Using SevenNet with SevenNet-l3i5, the density is calculated for candidates from 8 crystals of space group P-1 that contain oxygen, one at a time, until one reaches 6.440 g/cm³ within 0.090 g/cm³. For each candidate, the mean atomic mass is available in advance, as follows.

```
candidate     mean atomic mass (u)
LiNbH3O                         20
Sr3Cu2PbO6                      58
NaLiSc4Au2O8                    46
V2HgP4O14                       31
V2CdP4O14                       27
KInBP2HO9                       25
V2ZnP4O14                       25
RbInBP2HO9                      28
```

The choice is guided by earlier results for crystals of space group P-1 that contain oxygen, in which a higher mean atomic mass usually accompanies a higher density.

1. A first calculation, for RbInBP2HO9, returns 3.562 g/cm³.
2. With the value below the target, a candidate with a higher mean atomic mass is needed, and Sr3Cu2PbO6 (58 u) gives 6.383 g/cm³.

Sr3Cu2PbO6 meets the target with 6.383 g/cm³, after two runs.